For MgZn2CdO4 (Pmm2), we ask which biaxial strain in the (100) plane gives a mean nearest-neighbour distance of 1.9601 Å, with a tolerance of 0.0009 Å, and answer it with LDA runs in GPAW. Runs can be performed at -3, -2, -1 and 0 %, but not at any intermediate setting.

A first run at 0 % gives 1.9670 Å. Because stretching a crystal usually moves its atoms apart, a value that is too high points toward -2 %. That run gives 1.9543 Å. Fitting a straight line to the last two runs gives about -1.1 %. Running at -1 %, the nearest setting, yields 1.9601 Å. This matches the target of 1.9601 Å within the tolerance, so the search ends.